# Setting the density of Ni3Au (Imm2) by varying the biaxial strain in the (010) plane

At which biaxial strain in the (010) plane does the density of Ni3Au (Imm2) reach 12.03 g/cm³, within 0.01 g/cm³? Runs with MACE-MPA-0 in MACE answer this. Only the settings 0, +0.5, +1 and +1.5 % are available for calculation, and no values in between can be run.

The first run, at 0 %, gives 12.10 g/cm³.

It is known that stretching a crystal usually lowers its density. Because the current value is too high, the next run used +0.5 % and obtained 12.03 g/cm³. That result is within the tolerance, and the search stops after two runs.